Finding a target band gap among crystals that contain potassium

Our goal is a band gap of 1.9 eV, within 0.1 eV, among 12 crystals that contain potassium. We compute the band gap of one candidate after another with PBE in FLEUR MaX-R8.1. The calculations start from crystal structures that PBEsol has already relaxed. The mean atomic mass is known for all candidates. The table collects it.

```
candidate          mean atomic mass (u)
K2CuSbCl6 (Fm-3m)                    48
KAg3Se2 (C2/m)                       87
K2AuBiI6 (Fm-3m)                    125
KLaTi2O6 (P4/mmm)                    37
KNbS3 (R3m)                          46
KAgTe (P4/nmm)                       92
K2CuBiCl6 (Fm-3m)                    56
K2TaNbO6 (Fm-3m)                     45
KNa2AuO2 (I4mm)                      52
KAlMo2O8 (P-3m1)                     32
K2CuAsCl6 (Fm-3m)                    43
CsKNaAlH6 (F-43m)                    23
```

For crystals that contain potassium, earlier results link a higher mean atomic mass to a smaller band gap in most cases. We let this steer the search.

We begin the search with KAlMo2O8 and obtain 4.0 eV. Since the value lies above the target, we move to a higher mean atomic mass and take KAg3Se2, at 87 u. It yields 0.0 eV. Linear estimate: a mean atomic mass of about 61 u. Among the remaining crystals, K2CuBiCl6 (56 u) comes nearest, and its result is 0.9 eV. We need a higher value, so we choose KLaTi2O6, with a lower mean atomic mass of 37 u. Its result is 1.9 eV. That value matches the target, 1.9 eV, and the search ends after four runs.